Calculations with PBE+D3(BJ) in GPAW determine at which biaxial strain in the (0001) plane the mean nearest-neighbour distance of PtGeSe2S2 (P3m1) reaches 2.455 Å within 0.003 Å. Runs exist for -3, -1.5, 0, +1.5 and +3 % and for no other setting.

At 0 %, the first run yields 2.469 Å.

The current value is too high, and stretching a crystal usually moves its atoms apart. Accordingly, -1.5 % is tried next and yields 2.455 Å. This meets the target within tolerance, which ends the search.